## Screening elemental crystals for a target heat capacity at 300 K

The question is which of 15 elemental crystals has a heat capacity at 300 K of 24.9 J/(K·mol of atoms), within 0.1 J/(K·mol of atoms). The heat capacity at 300 K is calculated one candidate at a time with PBEsol in Quantum ESPRESSO 7.5. Earlier calculations provide one volume per atom per candidate. The table lists these values.

| candidate | volume per atom (Å³) |
|---|---|
| Te (P3_121) | 31.742 |
| Ti (P6/mmm) | 16.474 |
| Cu (fcc) | 11.289 |
| Pb (hcp) | 29.864 |
| Ag (hcp) | 16.655 |
| Nb (Fd-3m) | 18.238 |
| Zr (P6/mmm) | 22.189 |
| Ti (hcp) | 16.718 |
| Pd (hcp) | 14.668 |
| Al (fcc) | 16.148 |
| Sn (diamond) | 34.980 |
| Sr (bcc) | 51.156 |
| Cu (P6_3/mmc) | 11.277 |
| Nb (bcc) | 17.506 |
| Zr (fcc) | 22.237 |

Within elemental crystals, the volumes per atom and heat capacities at 300 K from earlier results mostly rise together. A larger volume per atom thus points to a higher heat capacity at 300 K. This guides which candidate is tried next.

The calculation for Al comes first. It yields 23.8 J/(K·mol of atoms). This is too low. A crystal with a larger volume per atom is next: Pb, with 29.864 Å³. It gives 26.7 J/(K·mol of atoms). A straight line through the last two results puts the target at a volume per atom of about 21.351 Å³. Of the crystals left, Zr (P6/mmm) comes nearest with 22.189 Å³, and it gives 24.9 J/(K·mol of atoms). This crystal fulfils the target of 24.9 J/(K·mol of atoms). The search is complete.